Search among crystals that contain indium for a target band gap

This search covers 9 crystals that contain indium. The target is a band gap of 1.022 eV, within 0.030 eV, calculated with LDA in GPAW 26.7.0 for one candidate at a time. The crystal structures had been relaxed beforehand with a different method, PBE.

The mean atomic mass is already known for each candidate and is listed below.

```
candidate      structure  mean atomic mass (u)
AlGa3In2N6            Cm                 45.82
In2AsP                Cm                 83.88
GaInAs2             Amm2                 83.60
AlIn3AsP3            R3m                 67.41
Al2GaIn2Sb5           Cm                 96.21
ScIn3         Cu3Au type                 97.35
GaInN2                Cm                 53.14
InP          zinc blende                 72.90
In2O3               R-3c                 55.53
```

Earlier results for crystals that contain indium show that those with a higher mean atomic mass mostly have a smaller band gap. This guides the choice of candidates.

For the first candidate, AlIn3AsP3, the band gap is found to be 0.563 eV. This is too low, so a crystal with a lower mean atomic mass is taken next: AlGa3In2N6, whose mean atomic mass is 45.82 u. It gives 1.031 eV. This matches the target of 1.022 eV within the tolerance, so the search is complete.